Tuning the volume per atom of GaN (wurtzite) by varying the strain along [0001] under uniaxial stress

This section finds the strain along [0001] under uniaxial stress that gives GaN (wurtzite) a volume per atom of 11.62 Å³, within 0.01 Å³. All runs used Stillinger-Weber as implemented in LAMMPS 22 Jul 2025. Only 0, +0.8, +1.6 and +2.4 % are available as settings for the runs.

The run at 0 % gives 11.48 Å³.

It is known that stretching a crystal usually gives it more volume. The result so far was too low, so the next setting was +1.6 %. This gave 11.57 Å³.

A straight line through the last two runs reaches the target at about +2.49 %. The nearest available setting is +2.4 %, which gives 11.62 Å³.

The target was 11.62 Å³, and this result is within the tolerance. The search ended after three runs.